The question is which of 9 crystals of space group P-3m1 that contain arsenic has a band gap of 0.259 eV, within 0.040 eV. The band gap is calculated for one candidate at a time with PBEsol in GPAW 26.7.0.

Earlier calculations already give the volume per atom for every candidate, as listed here:

| candidate | volume per atom (Å³) |
|---|---|
| CaZn2As2 | 20.373 |
| SrMg2As2 | 24.618 |
| BaMg2As2 | 26.535 |
| AlInAs2 | 20.475 |
| VFeAs2 | 14.316 |
| Ta3Nb3As4C2 | 15.088 |
| CrFeAs2 | 14.389 |
| Al3AsP2 | 16.711 |
| SrZn2As2 | 21.851 |

Earlier results for crystals of space group P-3m1 that contain arsenic show that those with a larger volume per atom mostly have a larger band gap, which helps guide the choice of the next candidate. For the first candidate, BaMg2As2, the calculated band gap is 0.992 eV. Being too high, this calls for a candidate with a volume per atom that is smaller. AlInAs2, at 20.475 Å³, gives 0.000 eV. A straight line through the last two results puts the target at a volume per atom of about 22.057 Å³. Of the remaining candidates, SrZn2As2 comes closest at 21.851 Å³, and it gives 0.329 eV. Going by the results so far and the rule that guided the search, the crystal we want should have a volume per atom somewhere between 20.475 Å³ and 21.851 Å³, but none of the candidates still untried falls in that range. The closest result came from SrZn2As2, at 0.329 eV, so this is where the search ends after three runs.